## A mean nearest-neighbour distance to order: choosing from crystals of space group R3m that contain oxygen

Among 15 crystals of space group R3m that contain oxygen, I looked for a mean nearest-neighbour distance of 1.926 Å to within 0.020 Å, calculating one candidate at a time with PBE in VASP 6.6.1. The mean atomic mass is already known for all candidates, as listed here:

```
candidate     mean atomic mass (u)
ZnSnO2                        54.0
TiZnCO                        35.3
Sc2O3                         27.6
VTlO3                         60.7
Zn4SnO5                       46.0
ScAgO2                        46.2
MgZn3SnO6                     39.6
Si2GeSnO8                     31.3
LiMnO2                        23.5
BaHfO2F2                      64.3
K2TiWO6                       40.6
MgAlInO4                      32.9
KGdSeO                        72.8
Si3GeO8                       23.7
Zr3Hf2Pb5O15                  76.3
```

For crystals of space group R3m that contain oxygen, earlier results show a clear tendency: a higher mean atomic mass mostly comes with a larger mean nearest-neighbour distance. I let this guide the choice.

First up is BaHfO2F2, with a mean nearest-neighbour distance of 2.213 Å. The value is too high, so the next candidate has a lower mean atomic mass: Zn4SnO5, at 46.0 u, giving 2.032 Å. A linear estimate points to a mean atomic mass of roughly 35.3 u. Among the remaining crystals, TiZnCO is closest at 35.3 u, and its result is 1.930 Å. This is the crystal I was looking for, and the search ends after three runs.